### Setting the band gap of Si5GeN8 (Pm) by varying the strain along [010] under uniaxial stress

At which strain along [010] under uniaxial stress does the band gap of Si5GeN8 (Pm) reach 3.818 eV, within 0.020 eV? Calculations with PBE in GPAW 26.7.0 answer this. Runs can only be done at -1, 0, +1 and +2 %. Nothing in between is available.

We start at 0 % and obtain 3.950 eV.

With the value too high and no trend from one run, the next calculation at +1 % gives 3.816 eV.

This lies within the tolerance, and the search ends.

For exactly 3.818 eV, interpolation between the runs suggests about +0.99 %.